The question here is at which biaxial strain in its plane the film height of WMoS4 (single layer) reaches 3.157 Å, within 0.005 Å. We answer it with PET-OMat-S calculations in UPET. Only the settings -2, -1, 0, +1 and +2 % can be computed, and the search is restricted to these values.

At 0 %, the first calculation gives 3.134 Å. This is too low, and one run does not tell us which way to go, so a second run is made at +2 %. It gives 3.089 Å. A linear estimate from the last two runs puts the target near -1.0 %. We run at -1 %, the closest setting available, and get 3.158 Å. This meets the target of 3.157 Å within the tolerance, so no further runs are needed.